# Finding the biaxial strain in the (001) plane at which K2La2SiC3O12 (Pm) reaches a chosen volume per atom

For K2La2SiC3O12 (Pm), the question is what biaxial strain in the (001) plane gives a volume per atom of 14.806 Å³, within 0.009 Å³. Runs at different settings were calculated in UPET 0.3.1 with PET-OMat-S. Calculations can only be carried out at the following settings: 0, +0.75, +1.5 and +2.25 %.

A first run is made at 0 %, and it gives 14.711 Å³. Because stretching a crystal usually gives it more volume, and the value at this point is too low, it makes sense to move to +1.5 %. This run gave 14.861 Å³. A linear estimate from the last two runs gives about +0.95 %. The next run is therefore made at +0.75 %, the nearest available setting, and gives 14.802 Å³. Since this lies within the tolerance, no further runs are needed.